Goal of this workflow: among 9 crystals of space group P4mm, find one whose formation energy is within 0.07 eV/atom of −0.80 eV/atom. The candidates are calculated one at a time in VASP at the rev-vdW-DF2 level.

The table below lists the mean atomic mass of each candidate, which is already known.

| candidate | mean atomic mass (u) |
|---|---|
| Ni2Ir2SiGe | 100.42 |
| Mg2CdSnO4 | 42.97 |
| Mn2BiCl | 88.58 |
| CuSn5O6 | 62.76 |
| Cu2GeSnO4 | 47.80 |
| LiBiO2 | 61.98 |
| Mg2CdPbO4 | 54.03 |
| Mg2CdGeO4 | 37.21 |
| Al2TlAsC | 69.06 |

For crystals of space group P4mm, earlier calculations suggest that mean atomic mass and formation energy tend to rise together. The choice of the next candidate follows this trend. We start with Mg2CdPbO4, which gives −1.71 eV/atom. Below target. Going to a higher mean atomic mass, we calculate Al2TlAsC (69.06 u) and get 0.12 eV/atom. Drawing a straight line through the two latest results, we expect the target near a mean atomic mass of 61.50 u. The closest remaining candidate is LiBiO2 (61.98 u), which gives −1.58 eV/atom. The last two results, joined by a straight line, point to a mean atomic mass near 65.23 u. Running CuSn5O6, whose mean atomic mass of 62.76 u is the nearest among those left, gives −1.29 eV/atom. Summary of the search: the results so far, together with the rule that steered it, place the wanted mean atomic mass between 62.76 u and 69.06 u. None of the candidates left untried falls within those bounds, so the search ends with no match. The closest value came from CuSn5O6, at −1.29 eV/atom.